## Finding a crystal with a set bulk modulus among crystals of space group P-42m that contain nitrogen

Goal: find among 12 crystals of space group P-42m that contain nitrogen a crystal whose bulk modulus is 181 GPa, within 4 GPa. Each candidate was calculated separately with PET-MAD-S 1.6 in UPET.

The table below lists the mean nearest-neighbour distance of each candidate, taken from earlier calculations.

```
candidate,mean nearest-neighbour distance (Å)
YTi2AlN4,1.9812
Y2TiAlN4,2.0358
ScAlGa2N4,1.9443
YGa6InN8,1.9974
In4As2PN,2.3758
In4AsP2N,2.3653
ScGa6InN8,1.9804
ScAl5Ga2N8,1.9152
YAlGa2N4,1.9758
ScAl2GaN4,1.9390
In4AsPN2,2.3146
YAl2GaN4,1.9723
```

We used a trend from earlier results for crystals of space group P-42m that contain nitrogen: those with a larger mean nearest-neighbour distance mostly have a lower bulk modulus.

First calculated was In4As2PN, with a bulk modulus of 72 GPa. The result fell short of the target, so we went to ScAl2GaN4, whose mean nearest-neighbour distance of 1.9390 Å is smaller. It gave 181 GPa. It was within the tolerance, so this crystal was the one sought and the search stopped.